The aim is to find the pressure that brings the lattice parameter c of VO2 (I4/m) to 2.85 Å, to within 0.01 Å. Calculations use PBE in the unnamed plane-wave code. Runs can only be done at 0, 5, 10 and 15 GPa.

First, at 15 GPa: 2.79 Å. It is known that pressure usually shortens the lattice parameters. As the current value is too low, the search moves to 10 GPa and obtains 2.80 Å. The direction was right, so we push on to 5 GPa, which gives 2.82 Å. Linearly, the last two runs point to about −2.5 GPa. Running at 0 GPa, the nearest available, yields 2.85 Å. The target of 2.85 Å is thus met within the tolerance after four runs.

All runs, in the sequence in which they were carried out, are collected here.

```
pressure (GPa)  c (Å)
15               2.79
10               2.80
5                2.82
0                2.85
```